### A crystal with the wanted minimum direct gap among films that contain bismuth

To find a minimum direct gap of 0.363 eV within 0.080 eV among 10 films that contain bismuth, we calculated the candidates one at a time with PBEsol in VASP 6.6.1. Earlier calculations give the mean nearest-neighbour distance of each candidate, listed below.

| candidate | crystal structure | film | mean nearest-neighbour distance (Å) |
|---|---|---|---|
| Bi3SbTe3Se3(010) | Cm | 4.2 Å | 2.700 |
| Al3InBi3As(010) | Cm | 4.4 Å | 2.597 |
| BiVO4(110) | I4_1/amd | 10.3 Å | 1.807 |
| InBi(110) | zinc blende | 4.8 Å | 2.878 |
| TlBiTeSe(11-20) | R3m | 4.4 Å | 2.823 |
| ZnSiBiAs(11-20) | R3m | 4.2 Å | 2.393 |
| BiSI(010) | Pnma | 6.2 Å | 2.710 |
| CaMg2Bi2(11-20) | P-3m1 | 7.1 Å | 2.945 |
| Sc2BiSBrO3(101) | – | 7 Å, S at the surface | 2.120 |
| GaInBiSb(11-20) | R3m | 9.1 Å | 2.731 |

The choice is guided by earlier results for films that contain bismuth, where the minimum direct gap is mostly smaller when the mean nearest-neighbour distance is larger.

The first candidate is Al3InBi3As(010), with a minimum direct gap of 1.414 eV. Too high. We move to a larger mean nearest-neighbour distance and try InBi(110) (2.878 Å), which gives 1.065 eV. Since that is too high, we pick CaMg2Bi2(11-20), whose mean nearest-neighbour distance is larger at 2.945 Å. Its result is 0.383 eV. That matches the target of 0.363 eV, so the search ends here.